### Finding the pressure that gives AlB3N4 (Amm2) the lattice parameter c I want

The question is at which pressure the lattice parameter c of AlB3N4 (Amm2) reaches 9.4228 Å, within 0.0008 Å, and rVV10 calculations in VASP are used to find it. The choice is restricted to 0, 0.5, 1, 1.5 and 2 GPa, since those are the only settings at which runs can be made.

At 0 GPa, the first result is 9.4335 Å. The value so far is too high, and since pressure usually shortens the lattice parameters, the next setting to try is 0.5 GPa, which gives 9.4296 Å. From a straight line through the last two runs, the target should be met at around 1.37 GPa. The closest setting is 1.5 GPa, and it gives 9.4212 Å. The target lies between the results at 0.5 GPa and 1.5 GPa, so the next run is at 1 GPa, in between, and it gives 9.4252 Å. Both 1 GPa and 1.5 GPa were run, and the target of 9.4228 Å sits between their results, but neither is close enough to count. Of the two, 1.5 GPa is closer at 9.4212 Å. Drawing a straight line between the two results gives an estimate of about 1.30 GPa.